To determine the biaxial strain in the (001) plane at which TiO2 (rutile) attains a volume per atom of 10.234 Å³, within 0.020 Å³, a series of Buckingham calculations was carried out in LAMMPS. Only the settings -1.5, -0.75, 0, +0.75 and +1.5 % can be examined, as the runs are restricted to these values.

At +1.5 %, the initial run yields 10.330 Å³.
It is known that stretching a crystal usually gives it more volume. As the result so far was too high, the search continued with +0.75 %, yielding 10.225 Å³.
This lies within the tolerance, and the search ended there.